**Biaxial strain in the (0001) plane required for a target volume per atom in MoSeS (P-3m1)**

The target is a volume per atom of 19.6 Å³ for MoSeS (P-3m1), within 0.1 Å³, and the setting to be found is the biaxial strain in the (0001) plane. All runs use r2SCAN+D3(BJ) in VASP. The available settings are limited to -1.6, -0.8, 0, +0.8 and +1.6 %, and no runs are possible between or beyond them.

The search begins at 0 %. The result is 19.1 Å³. So far the result is too low. It is known that stretching a crystal usually gives it more volume, and this points to +1.6 % as the next setting. That run gives 19.6 Å³. The value falls within the tolerance of the target, which completes the search in two runs.